Finding a target maximum zone-centre phonon frequency without LO shift among crystals of two elements

Among 12 crystals of two elements, one with a maximum zone-centre phonon frequency without LO shift of 288.44 cm⁻¹ ± 30.00 cm⁻¹ is to be found. PBEsol calculations in VASP are made for one candidate at a time. Already available for all candidates is the mean atomic mass, as listed below.

| candidate | mean atomic mass (u) |
|---|---|
| PdSi2 (I4/mcm) | 54 |
| CaLi2 (I4/mmm) | 18 |
| Al2O3 (R-3) | 20 |
| Ba2S3 (I4_1md) | 74 |
| BeF2 (P3_121) | 16 |
| YAg2 (P6/mmm) | 102 |
| Hg3Sn (C2/m) | 180 |
| Ga2Pd (antifluorite) | 82 |
| Ge3C5 (P-43m) | 35 |
| V3Sb (Pm-3n) | 69 |
| K3P (Fm-3m) | 37 |
| BaN2 (I4/mmm) | 55 |

Among crystals of two elements, a higher mean atomic mass has mostly been found together with a lower maximum zone-centre phonon frequency without LO shift in earlier results. The choice of the next candidate was guided by this. A first calculation for YAg2 yields 170.52 cm⁻¹. Too low a value is found, so the search moves to a lower mean atomic mass. For Ga2Pd, with 82 u, 181.00 cm⁻¹ is obtained. Since the value is too low, a lower mean atomic mass is looked for. V3Sb (69 u) is chosen and gives 278.87 cm⁻¹. This crystal is therefore the one that was sought, and the search ends after three runs.